# Locating the pressure that yields a desired change in volume per atom for Al3Pt2 (P-3m1)

The aim is a change in volume per atom of -7.5 % (tolerance 0.3 %) for Al3Pt2 (P-3m1), to be reached by varying the pressure. Calculations use LDA in SIESTA 5.4.2. Calculations are available only at 4, 8, 12 and 16 GPa.

We start at 8 GPa and obtain -4.3 %. Too high, but a single point leaves the direction open, so a second run follows at 16 GPa. It yields -7.7 %. The search is complete after two runs, since this value matches the target within the tolerance. Between the runs, the exact value of -7.5 % corresponds to about 15.53 GPa.